### Biaxial strain in the (001) plane as a means of setting the volume per atom of Ti2TaNbRu4 (P4/mmm)

Using VASP with PBE, we determine the biaxial strain in the (001) plane at which the volume per atom of Ti2TaNbRu4 (P4/mmm) comes to 15.53 Å³, allowing a tolerance of 0.01 Å³. Runs are limited to 0, +0.8, +1.6 and +2.4 %, and no intermediate settings are available.

The initial calculation at +0.8 % yields 15.41 Å³. So far the value is too low. It is known that stretching a crystal usually gives it more volume. The search therefore moves to +1.6 %, which gives 15.49 Å³. The direction was correct, but the step was not large enough, so a run at +2.4 % follows. It yields 15.53 Å³. With this, the target of 15.53 Å³ is met within the tolerance, and the search stops here.

The runs described above are listed in the table below in the order in which they were carried out.

```
strain (%),volume per atom (Å³)
0.8,15.41
1.6,15.49
2.4,15.53
```